Using CP2K 2026.2 with LDA, we calculate the minimum direct gap of 11 crystals of two elements, one at a time, until one reaches 3.5 eV within 0.1 eV.

For each candidate, the formation energy is already known from earlier calculations:

| candidate | formation energy (eV/atom) |
|---|---|
| SiGe2 (P-3m1) | 0.0107 |
| BN (P-6m2) | -1.5736 |
| K2Te (antifluorite) | -1.0554 |
| Sb2S3 (C2/m) | -0.2887 |
| Y2O3 (P-3m1) | -3.9104 |
| GaSe (P6_3mc) | -0.5673 |
| SiGe (zinc blende) | 0.0215 |
| MgS (rock salt) | -1.5303 |
| MgSe (wurtzite) | -1.1763 |
| AlAs (wurtzite) | -0.4958 |
| SiGe (Cm) | 0.0118 |

Earlier results for crystals of two elements show that those with a higher formation energy mostly have a smaller minimum direct gap, which guides our choice among them.

1. Starting with AlAs, we obtain a minimum direct gap of 1.8 eV.
2. Since the value falls short, we try BN, whose formation energy is lower at -1.5736 eV/atom. It gives 4.3 eV.
3. Fitting a straight line to the last two results gives a formation energy near -1.2287 eV/atom. Running MgSe, at -1.1763 eV/atom, yields 2.4 eV.
4. The last two results point, on a straight line, to a formation energy of about -1.4063 eV/atom. The nearest remaining crystal is MgS, with -1.5303 eV/atom, giving 3.5 eV.

This crystal is the one we were looking for, and the search ends here after four runs.